### Finding the pressure at which NiSi2 (fluorite) reaches a target Fermi velocity

Using PBEsol in CP2K, we search for the pressure at which the Fermi velocity of NiSi2 (fluorite) equals 6.45 ×10⁵ m/s to within 0.01 ×10⁵ m/s. In answering this, we are restricted to the settings at which a run can be made, namely 0, 1.5, 3 and 4.5 GPa.

The first run, at 0 GPa, gives 6.66 ×10⁵ m/s. A value that is too high at an end of the range tells us which way to go, since settings exist on one side only. The next step is 1.5 GPa, and this run gives 6.59 ×10⁵ m/s. A straight line through the last two runs reaches the target at about 4.5 GPa. The nearest available setting is 4.5 GPa, which gives 6.45 ×10⁵ m/s. That falls within the tolerance, so no further runs are needed, and the search is complete after three runs.